# Screening crystals of space group P6_3/mmc for a target formation energy

To find a crystal among 11 crystals of space group P6_3/mmc whose formation energy equals −2.86 eV/atom within 0.10 eV/atom, we calculated the formation energy candidate by candidate using PBE+U in VASP.

The mean atomic mass of each candidate is already known and is listed in the following table.

```
candidate     mean atomic mass (u)
CsK2V2F9                        35
Eu2ReMo3                       130
RbV3Ge2O9                       35
Cs3MgCo2F9                      47
GdLu2Fe7Si2                     80
Mn4GaInO7                       40
GdNiP                           82
Eu4Mg3Ga2Sn3                    98
Cs3MnZn2F9                      50
Cs2RbV2F9                       45
Cs3FeCo2F9                      50
```

Among crystals of space group P6_3/mmc, earlier results indicate that a higher mean atomic mass is mostly accompanied by a higher formation energy. This relation was used to select the next candidate. We began with CsK2V2F9, for which the calculation yields −3.17 eV/atom. As the value lies below the target, the search continued with Cs2RbV2F9, which has a higher mean atomic mass of 45 u and gives −3.20 eV/atom. Unexpectedly in light of the rule of thumb, Cs2RbV2F9 brings the value further from the target, implying that more than the mean atomic mass is involved. We then continued the search. As the value lies below the target, the search continued with Cs3MnZn2F9, which has a higher mean atomic mass of 50 u and gives −2.87 eV/atom. This crystal is therefore the one sought, and the search ended after three runs.